Adjustment of share of Ga replaced by Al to obtain a prescribed band gap for Ga6SbAs3P2 (Cm)

For Ga6SbAs3P2 (Cm), the share of Ga replaced by Al is varied until the band gap comes within 0.040 eV of 0.434 eV, with each setting calculated in VASP at the PBEsol level. Runs are restricted to the settings 0, 33.3, 50, 83.3 and 100 %.

A first calculation at 83.3 % yields 0.848 eV. This value is above the target. Since the direction of the required change cannot be inferred from a single run, a second run is made at 33.3 %, which gives 0.423 eV. The target is thereby met within the tolerance, so no further runs are made.